The task is to determine at which biaxial strain in the (11-20) plane the in-plane stress of MoP (WC type) comes to -5.046 GPa within 1.000 GPa. Each run is an MS1 calculation in VASP. The setting cannot be varied freely here, because results can be obtained at -2, -1, +1 and +2 % and at no other values.

At +2 %, the starting point, the result is 9.225 GPa.
At this stage the value is too high. It is known that more stretching needs more tensile stress, and so the setting +1 % should bring the value closer to the target. The run gives 4.749 GPa.
Drawing a straight line through the last two results, we expect the target near -1.2 %. We therefore run at -1 %, the closest setting available, and obtain -4.891 GPa.
The result is within the tolerance of the target, so we stop here, having made three runs.